Using VASP with r2SCAN, I searched for the share of Si replaced by Sb at which the lattice parameter b of TiPdPt2Si4 (Pm) comes to 3.6992 Å, within 0.0090 Å. Calculations were possible at 0, 6.25, 12.5 and 25 %, and at no other settings.

Starting point 12.5 %, result 3.5943 Å.

That's too low, and one run doesn't show which way to go, so the next is at 0 %. It gives 3.5225 Å.

The last two runs, joined by a straight line, hit the target at roughly 30.8 %. 25 % is the nearest setting I can use, and it gives 3.6936 Å.

That is within the tolerance, so the search stops here.